Tuning the band gap of Sc5Al3N8 (R-3m) by strain along [1-100] under uniaxial stress

Target: a band gap of 0.803 eV for Sc5Al3N8 (R-3m), within 0.004 eV. I vary the strain along [1-100] under uniaxial stress and calculate with r2SCAN, using VASP. I can only run the calculation at -4.5, -3, -1.5 and 0 %.

I start at 0 %. It gives 0.814 eV. Since the first run sat at an extreme setting and gave too high a value, only one direction is left to search. The next run used −1.5 %. It gave 0.804 eV. This result is within the tolerance, so no further runs are needed.